This search looks for the share of Ba replaced by Sr at which the density of BaSnO3 (cubic perovskite) equals 6.465 g/cm³, with a tolerance of 0.050 g/cm³. The calculations are done with LDA in VASP 6.6.1. The accessible settings are limited to 0, 33.3, 66.7 and 100 %.

At 33.3 %, the starting point, the result is 7.086 g/cm³. This is too high, and one run does not show which direction to take. A second run at 0 % gives 7.382 g/cm³. That step moved away from the target, so the search turns to 66.7 %, on the opposite side. The result is 6.779 g/cm³. The last step went the right way but not far enough. The next run, at 100 %, gives 6.464 g/cm³. This meets the tolerance. The search is complete.